We want to find the pressure at which HfO2 (fluorite) has a volume per atom of 10.395 Å³, to within 0.020 Å³. The calculations are done with PBEsol in Quantum ESPRESSO. Keep in mind that calculations are possible at 0, 4, 8 and 12 GPa and at no other settings.

Run 1 is made at 0 GPa. Result: 10.548 Å³. Known from physics: pressure lowers the volume per atom. With the current value too high, the search moves to 8 GPa and obtains 10.256 Å³. From a linear estimate through the two most recent runs, the target should lie at about 4.2 GPa. The next run is at 4 GPa, the nearest available setting, and gives 10.396 Å³. This is within tolerance. The answer is 4 GPa, where the value is 10.396 Å³ (target 10.395 Å³, three runs in total).